# Finding the share of C replaced by Ge that gives SiC (wurtzite) a target mean nearest-neighbour distance

I look for the share of C replaced by Ge at which the mean nearest-neighbour distance of SiC (wurtzite) comes to 2.38 Å, within 0.03 Å, using PET-MAD-S 1.6 in UPET. I could only run the calculations at 0, 25, 50, 75 and 100 %.

The run at 0 % comes first and gives 1.89 Å.
The first run uses the setting at one end of the range and gives a value that is too low. Only settings on one side remain, so 50 % comes next. It gives 2.03 Å.
The direction was right, the step too small. At 75 %, further on, I get 2.21 Å.
A linear estimate gives about 99 %. The nearest setting to that is 100 %, where the result is 2.40 Å.
This falls within the tolerance, so I ended the search.